Which of the crystals of space group I-42m has the wanted band gap

Goal: among 10 crystals of space group I-42m, find one whose band gap is 1.72 eV within 0.10 eV. Calculations use revPBE in SIESTA 5.4.2, one crystal at a time. The relaxed structures come from PBE.

We already have the mean atomic mass for each crystal, listed below.

```
candidate	mean atomic mass (u)
Si7Ge	33.7
ZrHf3O8	62.9
ZrHf2SnO8	57.9
SrNb2PbO6	57.7
SrTi2PbO6	48.7
SrHf2PbO6	74.8
SrSn2PbO6	62.8
ZrSn3O8	47.9
SrZr2PbO6	57.3
ZrHf2TiO8	52.0
```

We use a trend from earlier results for crystals of space group I-42m: where the mean atomic mass is higher, the band gap is mostly larger. For Si7Ge, the first candidate, the band gap is 0.58 eV. The value is below the target. We move to a higher mean atomic mass and try ZrSn3O8 (47.9 u), which gives 1.67 eV. That matches 1.72 eV. The search ends after two runs.